## Search for the biaxial strain in the (10-10) plane that yields a specified band gap in Mg2TiSiO6 (R3)

Calculations with PBE, performed in VASP, are used to find the biaxial strain in the (10-10) plane that brings the band gap of Mg2TiSiO6 (R3) to 3.29 eV within 0.01 eV. Runs are possible at -1.6, -0.8, 0, +0.8 and +1.6 % only, and no other settings were considered.

Starting at 0 %, the calculation yields 3.36 eV. As the value is too high and one run gives no indication of the direction to take, the calculation is repeated at +0.8 %, yielding 3.33 eV. Assuming a linear dependence between the last two points, the target would be reached at about +1.87 %. At +1.6 %, the nearest setting available, 3.29 eV is obtained. The result therefore agrees with the target of 3.29 eV within the tolerance, so no further runs were made. In total, three runs were required.